## Adjusting the pressure to reach a required volume per atom of Mg2Ge (antifluorite)

The aim is to find the pressure that brings the volume per atom of Mg2Ge (antifluorite) to 19.921 Å³, with a tolerance of 0.080 Å³. Runs were done with PBEsol in Quantum ESPRESSO 7.5. The available settings are limited to 0, 1.5, 3 and 4.5 GPa.

At 0 GPa, a value of 21.464 Å³ is obtained. The value so far is too high. Since pressure lowers the volume per atom, the next run uses 3 GPa, which gives 20.394 Å³.

A linear estimate from the last two runs puts the target at about 4.3 GPa. The closest setting available, 4.5 GPa, was used and gives 19.945 Å³. That lies within the tolerance, and no further runs were needed.